### Screening crystals that contain tungsten by density of states near the Fermi level

From 9 crystals that contain tungsten, find one with a density of states near the Fermi level of 1.345 states/eV per atom, to within 0.020 states/eV per atom. Candidates are calculated singly with SOGGA in VASP 6.6.1. The table gives the known mean atomic mass of the candidates:

| candidate | mean atomic mass (u) |
|---|---|
| Ta3W (Fm-3m) | 182 |
| Nb3W (Fm-3m) | 116 |
| Pt2WMo (P4/mmm) | 167 |
| Pt3Ru3W2 (P-6m2) | 157 |
| Rh2WMo (P4/mmm) | 121 |
| V3W (Fm-3m) | 84 |
| Ir3Ru3W2 (P-6m2) | 156 |
| Ru2WMo (P4/mmm) | 120 |
| Nb5Co4W (P4/mmm) | 88 |

Guide for the choice: in earlier results for crystals that contain tungsten, the density of states near the Fermi level is mostly lower where the mean atomic mass is higher. For Ir3Ru3W2, the first candidate, the calculation gives 0.500 states/eV per atom. The result lies below the target, so V3W, whose mean atomic mass is lower at 84 u, is tried. It gives 1.337 states/eV per atom. Here the crystal meets the target of 1.345 states/eV per atom, and no further candidates need checking.